### A target Young's modulus among crystals that contain carbon

Which crystal, of 13 crystals that contain carbon, reaches a Young's modulus of 114.37 GPa, within 10.00 GPa? Candidates are calculated singly with PET-OMat-S in UPET 0.3.1.

The table lists the volume per atom of each candidate, taken from earlier calculations.

<table>
<tr><th>candidate</th><th>structure</th><th>volume per atom (Å³)</th></tr>
<tr><td>Ti2SiC</td><td>R-3m</td><td>13.1</td></tr>
<tr><td>Si10GeSn8C</td><td>P1</td><td>24.6</td></tr>
<tr><td>Sc6Al2CN</td><td>Fm-3m</td><td>17.8</td></tr>
<tr><td>TaNbWC3</td><td>P-62m</td><td>11.9</td></tr>
<tr><td>TiNbSiC</td><td>R3m</td><td>13.7</td></tr>
<tr><td>VW2CN2</td><td>Amm2</td><td>9.9</td></tr>
<tr><td>Ni2BC</td><td>Cc</td><td>8.3</td></tr>
<tr><td>CrMoC2</td><td>P4/mmm</td><td>9.7</td></tr>
<tr><td>HfMoSiC</td><td>R3m</td><td>14.3</td></tr>
<tr><td>TaNb4C2N3</td><td>P-6m2</td><td>11.3</td></tr>
<tr><td>Hf2MoCN2</td><td>Imm2</td><td>11.4</td></tr>
<tr><td>Ge5Sn2C</td><td>R3m</td><td>23.4</td></tr>
<tr><td>TaNb4C5</td><td>Amm2</td><td>11.7</td></tr>
</table>

Earlier results for crystals that contain carbon show that those with a larger volume per atom mostly have a lower Young's modulus. This guides the choice of candidate.

For TiNbSiC, the first candidate, the Young's modulus comes out as 130.19 GPa.

Since the value is too high, HfMoSiC is tried next for its larger volume per atom of 14.3 Å³. It gives 112.34 GPa.

This crystal meets the target of 114.37 GPa, and the search ends after two runs.